### Setting the band gap of TiO2 (anatase) through the biaxial strain in the plane normal to [001]

For TiO2 (anatase), I look for the biaxial strain in the plane normal to [001] at which the band gap comes to 2.47 eV, within 0.02 eV, using PBEsol in the unnamed plane-wave code. Keep in mind that the setup allows -3, -2.4, -1.8, -1.2, -0.6 and 0 % and nothing else.

The first result, at -1.2 %, is 2.24 eV. The value is too low. With only one run I cannot tell the direction, so I try -1.8 % next and get 2.31 eV.

A straight line through the last two runs reaches the target at about -3.17 %. The nearest setting available is -3 %, and it gives 2.46 eV. That is within the tolerance, and the search stops here.